The task: among 8 crystals of space group P6_3/mmc, find one with a minimum direct gap of 1.394 eV, give or take 0.030 eV. Each candidate is calculated separately with r2SCAN, using VASP. The structures used here were relaxed beforehand with rVV10. The candidates and their known mean atomic mass are as follows.

| candidate | mean atomic mass (u) |
|---|---|
| MoSe2 | 84.63 |
| BN | 12.41 |
| WO2 | 71.95 |
| WTe2 | 146.35 |
| MoS2 | 53.36 |
| MoTe2 | 117.05 |
| WSe2 | 113.93 |
| WS2 | 82.65 |

This trend holds for crystals of space group P6_3/mmc in earlier results: a higher mean atomic mass mostly comes with a smaller minimum direct gap. It helps us decide which candidate to try.

Our first calculation is for WTe2, and it gives a minimum direct gap of 0.992 eV.

Being below the target, the result points to a lower mean atomic mass. For MoTe2 (mean atomic mass 117.05 u), the calculation gave 1.010 eV.

Since the result is too low, MoSe2 comes next. Its mean atomic mass of 84.63 u is lower. The calculation gives 1.397 eV.

This crystal fits the target, and the search is done.